Effect of biaxial strain in the (100) plane on the mean nearest-neighbour distance of MnFeCo6 (P4/mmm), with a target value in view

Question: what biaxial strain in the (100) plane gives MnFeCo6 (P4/mmm) a mean nearest-neighbour distance of 2.4326 Å, within 0.0008 Å? The runs below use PBEsol as implemented in GPAW. I can run calculations only at the following settings: -1.2, 0, +1.2 and +2.4 %.

Run one, at 0 %: 2.4310 Å. My current result is too low, and stretching a crystal usually moves its atoms apart. I therefore chose +2.4 % and obtained 2.4382 Å. The target lies between the results at 0 % and +2.4 %, so I run +1.2 %, between them. It gives 2.4331 Å. The value is close enough to 2.4326 Å, so I end the search after three runs.